Sought: the pressure at which Hf2WSiO8 (P3m1) has a mean nearest-neighbour distance of 1.766 Å, within 0.002 Å. Calculated with PBEsol in Quantum ESPRESSO 7.5. No settings other than 0, 2, 4 and 8 GPa are available for runs.

At 0 GPa the result is 1.777 Å.

The value so far is too high. Since pressure usually brings the atoms closer together, the next run uses 4 GPa, which gives 1.758 Å.

A straight line through the last two runs reaches the target at about 2.3 GPa. The nearest available setting, 2 GPa, gives 1.767 Å.

This is within the tolerance. The search is complete after three runs.